Here I try to find, out of 12 crystals of space group P2_1, one whose band gap is 3.970 eV within 0.100 eV. Each candidate is calculated separately with r2SCAN in VASP. The calculations start from structures previously relaxed with PBE.

Below, the candidates are listed with their known mean atomic mass.

```
candidate  mean atomic mass (u)
YNbO4                     40.97
TiSiO4                    23.32
InNiCuSb                  89.70
HfTiO4                    48.39
KBiP2Se6                  78.39
Ni2AsPS2                  47.90
CsBiP2Se6                 87.77
CoPtSiGe                  88.68
RbBiP2Se6                 83.02
NaBiP2Se6                 76.77
Ir2SiGe                  121.29
FePdSi2                   54.61
```

Among crystals of space group P2_1, those with a higher mean atomic mass have mostly shown a smaller band gap in earlier results. I relied on this when selecting candidates.

My first calculation is for NaBiP2Se6 and gives 1.974 eV. That is too low, so I take a crystal with a lower mean atomic mass next: YNbO4, with 40.97 u. It gives 3.273 eV. The result is too low. I move to a lower mean atomic mass and try TiSiO4 (23.32 u), which gives 4.030 eV. This is the crystal I was looking for.